The task is to find which of 8 films with (101) faces has an electron affinity of 4.7 eV, within 0.1 eV. For this, the electron affinity of one candidate after another is calculated with HSE06@PBE, using GPAW. The crystal structures used here had been relaxed beforehand with a different method, PBE. Before the search is started, the known values of band gap for the candidates are listed, taken from earlier calculations.

| candidate | crystal structure | film | band gap (eV) |
|---|---|---|---|
| HfO2(101) | P4_2/nmc | 11.9 Å | 5.99 |
| In2CdSe4(101) | I-42m | 10.6 Å | 1.78 |
| SnO2(101) | rutile | 10.8 Å | 1.99 |
| KInTe2(101) | I4/mcm | 8.5 Å | 2.06 |
| Bi2SO2(101) | I4/mmm | 3.7 Å | 2.56 |
| Bi2SeO2(101) | I4/mmm | 7.5 Å | 2.49 |
| ZnIn2Se4(101) | I-42m | 15.7 Å | 1.67 |
| Cs2SnI4Br2(101) | I4/mmm | 20.5 Å | 1.30 |

Earlier results for films with (101) faces show that those with a larger band gap mostly have a smaller electron affinity. This is used to guide the choice of the next candidate. The first candidate is Bi2SO2(101), for which an electron affinity of 3.2 eV is obtained. The value is too low. The next candidate is therefore Cs2SnI4Br2(101), whose band gap of 1.30 eV is smaller, and 5.0 eV is found for it. A straight line through the last two results puts the target at a band gap of about 1.51 eV. Of the remaining candidates, ZnIn2Se4(101) comes nearest, with 1.67 eV, and gives 4.7 eV. With 4.7 eV, the result for ZnIn2Se4(101) lies within the tolerance, so the search is finished.